Screening crystals that contain ruthenium by mean nearest-neighbour distance

Here the search runs over crystals, not settings: 11 crystals that contain ruthenium, each calculated in turn with rSCAN in VASP 6.6.1, until one has a mean nearest-neighbour distance of 2.787 Å within 0.020 Å.

Each candidate's mean atomic mass is already available:

| candidate | mean atomic mass (u) |
|---|---|
| Al5CuRu2 (Pmm2) | 50.1 |
| Al2Ru (Fddd) | 51.7 |
| ZrRu (CsCl type) | 96.1 |
| AlRu (CsCl type) | 64.0 |
| HfRu (CsCl type) | 139.8 |
| TaCoRu2 (P4/mmm) | 110.5 |
| TiNiRuW (F-43m) | 97.9 |
| AlCuIrRu (P4mm) | 96.0 |
| TiRuTe (half-Heusler) | 92.2 |
| NbRuCN (P3m1) | 55.0 |
| Ru4Si3Ge (R3) | 70.1 |

Among crystals that contain ruthenium, a higher mean atomic mass mostly goes with a larger mean nearest-neighbour distance, according to earlier results. This helps us choose.

The first candidate is TaCoRu2, with a mean nearest-neighbour distance of 2.680 Å. Since the value is too low, the next candidate has a higher mean atomic mass: HfRu with 139.8 u, giving 2.791 Å. This is the crystal we were looking for.